Density among crystals of space group P-3m1

The question was which of 8 crystals of space group P-3m1 had a density of 7.33 g/cm³, within 0.20 g/cm³. The density was calculated for one candidate at a time with PBE in SIESTA 5.4.2. Below, the already known mean atomic mass is listed for every candidate.

```json
[
  {"candidate": "ScInF6", "mean atomic mass (u)": 34},
  {"candidate": "SrMg2P2", "mean atomic mass (u)": 40},
  {"candidate": "K3NaCr2O8", "mean atomic mass (u)": 27},
  {"candidate": "TiMoN2", "mean atomic mass (u)": 43},
  {"candidate": "Y2PTe2S", "mean atomic mass (u)": 83},
  {"candidate": "Zr5NbN6", "mean atomic mass (u)": 53},
  {"candidate": "Al2CuPt", "mean atomic mass (u)": 78},
  {"candidate": "Hf5NbN6", "mean atomic mass (u)": 89}
]
```

Earlier results for crystals of space group P-3m1 showed that those with a higher mean atomic mass mostly had a higher density, and this guided the choice of candidates. For the first candidate, Al2CuPt, the result was 7.80 g/cm³. To bring the value down, Zr5NbN6 was calculated next, its mean atomic mass being 53 u and thus lower. The result was 7.33 g/cm³. The search ended with Zr5NbN6, whose result of 7.33 g/cm³ met the target of 7.33 g/cm³. In total, two runs were made.